Using UPET at the PET-MAD-S 1.6 level, we search for the biaxial strain in the (111) plane at which the volume per atom of V3Si (Pm-3n) equals 12.89 Å³ within 0.01 Å³. The set of settings at which runs were possible comprises -0.5, 0, +0.5 and +1 % and no others.

The search starts at 0 % and returns 12.82 Å³. The value obtained so far is too low. Since stretching a crystal usually gives it more volume, the next run used +1 %, which gave 12.96 Å³. The straight line through the preceding two runs meets the target at roughly +0.50 %. At the nearest available setting, +0.5 %, the result is 12.89 Å³. With this result inside the tolerance, the search is complete after three runs in total.